Finding the biaxial strain in the (0001) plane that gives YScAlN3 (P3m1) the wanted band gap

Calculations with VASP 6.6.1 at the HSEsol level are employed to determine the biaxial strain in the (0001) plane at which the band gap of YScAlN3 (P3m1) equals 1.215 eV within 0.006 eV. The crystal structures used here had previously been relaxed with PBEsol. Calculations are available only at -3, -2, -1 and 0 %, so the answer has to be drawn from these settings.

Starting at 0 %, one obtains 1.251 eV.

A value that is too high at the very end of the range leaves only the settings on one side to be tried, and the search accordingly moved to -2 %, where the result was 1.178 eV.

Drawing a straight line through the last two points suggests roughly -1.0 %, so the run is made at the nearest setting, -1 %, which yields 1.217 eV.

The result is therefore close enough to the target, and the search concluded after three runs.